### Determination of the biaxial strain in the (001) plane that gave BaZr2PbO6 (Pmm2) the wanted density

For BaZr2PbO6 (Pmm2), the biaxial strain in the (001) plane was sought at which the density equalled 6.71 g/cm³ to within 0.01 g/cm³. All runs used r2SCAN in VASP. The calculations could be set up at 0, +1, +2 and +3 % and at no other settings.

The search started at 0 %, which gave 6.99 g/cm³. Because stretching a crystal usually lowers its density, and because the value so far was too high, the search continued with +2 %. This run gave 6.81 g/cm³. A straight line through the last two runs reached the target at about +3.1 %. The nearest available setting was +3 %, which gave 6.71 g/cm³. The result met the target of 6.71 g/cm³ within the tolerance, so no further runs were made.